### A search over shear strain between [110] and [001] for a chosen minimum direct gap of BP (zinc blende)

For BP (zinc blende), the question was at which shear strain between [110] and [001] its minimum direct gap would equal 4.03 eV, to within 0.02 eV. Runs with G0W0@PBE in VASP 6.6.1 were made to answer it. The crystal structures had been relaxed with PBEsol before these calculations were made. Only the settings 0, +1.12, +2.25 and +3.38 % were available for the runs.

The search began at 0 %, which gave 4.33 eV. Since the first run was at the limit of the range and gave too high a value, every remaining candidate lay on one side of it. The following run used +2.25 % and returned 4.02 eV. This was within the tolerance, and the search ended there.